Screening crystals of space group P-1 by band gap

In this exercise, the band gap of 8 crystals of space group P-1 is calculated one candidate at a time, using HSE06@PBE in GPAW 26.7.0, until one comes within 0.060 eV of 4.179 eV. Before these calculations, all structures were relaxed using PBE. For every candidate, the mean atomic mass is already known and is given in the following table.

\begin{tabular}{lr}
\hline
candidate & mean atomic mass (u) \\
\hline
Li2BiPF12 & 30.1 \\
ZnCdPt2F12 & 49.7 \\
YAl10InN12 & 26.7 \\
CaAs2H4O8 & 21.5 \\
SrAs2H4O8 & 24.6 \\
CsRbLu2Se4 & 110.5 \\
Hg2B2O5 & 55.9 \\
HfNF & 70.5 \\
\hline
\end{tabular}

Among crystals of space group P-1, a higher mean atomic mass has mostly gone with a smaller band gap in earlier results. This helps us decide which candidate to try.

Our first candidate, CsRbLu2Se4, gives 2.831 eV.

The result is below the target, so we move to a crystal with a lower mean atomic mass. We choose HfNF (70.5 u), which gives 4.191 eV.

The target of 4.179 eV is met within the tolerance, so this is the crystal we wanted.